# Debye temperature as the selection criterion among crystals of four elements

The aim was to find which of 11 crystals of four elements had a Debye temperature of 441 K, within 7 K. The Debye temperature was calculated for one candidate at a time with PBEsol in VASP.

The table below records the volume per atom of each candidate, taken from earlier calculations.

| candidate | structure | volume per atom (Å³) |
|---|---|---|
| Sr2ZrPbO6 | Fm-3m | 14.6 |
| Al4Sb2AsP | I-42m | 25.3 |
| Ga5Sb2As2P | R3m | 24.5 |
| ZnCdSi2As4 | I-4 | 22.6 |
| CaMo2PbO8 | I-4 | 13.8 |
| HfTiN2O | I4mm | 15.5 |
| TaNb2CN2 | P3m1 | 10.8 |
| NiPtSiGe | Pmc2_1 | 14.0 |
| VIn2PO8 | Amm2 | 12.9 |
| Ba2HgTeO6 | Fm-3m | 15.1 |
| GaCdAsSe | R3m | 25.2 |

The choice of candidates followed a trend seen in earlier results for crystals of four elements: where the volume per atom was larger, the Debye temperature was mostly lower.

First, HfTiN2O was calculated. Its Debye temperature came out as 369 K.

Since the value fell short of the target, VIn2PO8 was chosen for its smaller volume per atom of 12.9 Å³. Its result was 439 K.

The match was found here, after two runs.